Among 14 crystals of space group Fm-3m, a crystal is sought whose density is 10.91 g/cm³, to within 0.40 g/cm³. For this purpose the density is calculated candidate by candidate with PET-OMat-S using UPET 0.3.1. The mean atomic mass of each candidate is already known and is listed in the table below.

| candidate | mean atomic mass (u) |
|---|---|
| K2AuPCl6 | 52 |
| MnFePt6 | 160 |
| Lu2Sc6CN | 65 |
| NaAu3 | 153 |
| Sr2FeTeO6 | 45 |
| Sr2FeSO6 | 36 |
| Ni3Si | 51 |
| Sr2AlBiO6 | 51 |
| TaPb2BiO6 | 90 |
| Rb2KAsF6 | 40 |
| Ca2TiSiO6 | 25 |
| TiTl2AgF6 | 68 |
| Sr2FeSeO6 | 41 |
| Cs2InAgCl6 | 70 |

The choice is guided by a trend seen in earlier results for crystals of space group Fm-3m: among them, a higher mean atomic mass mostly goes with a higher density.

A value of 5.29 g/cm³ results for Sr2FeSO6, the first candidate. Since the value falls short of the target, a candidate with a higher mean atomic mass is chosen, namely TaPb2BiO6 (90 u). The calculation yields 9.44 g/cm³. This result is too low, so a crystal with a higher mean atomic mass is taken next: NaAu3, with a mean atomic mass of 153 u. It gives 13.52 g/cm³. The search closes without a crystal being identified. From the values computed so far and from the guiding rule, a mean atomic mass between 90 u and 153 u is indicated for the sought crystal. No candidate that remains untried lies within this range. The nearest value, 9.44 g/cm³, was found for TaPb2BiO6.